The pressure at which the volume per atom of BaNaNbBiO6 (F-43m) reaches 14.8 Å³, within 0.1 Å³, is determined from calculations with CHGNet 0.3.0 in the chgnet package. Only the settings 0, 4, 8, 12 and 16 GPa could be sampled in the runs.

A first run at 0 GPa gives 15.3 Å³. Because pressure lowers the volume per atom, and the current value is too high, the search was moved to 8 GPa. There, 14.4 Å³ was obtained. A straight line through the last two results reaches the target at about 4.4 GPa. The nearest available setting, 4 GPa, gives 14.8 Å³. This is within the tolerance of the target, 14.8 Å³, and the search was ended after three runs.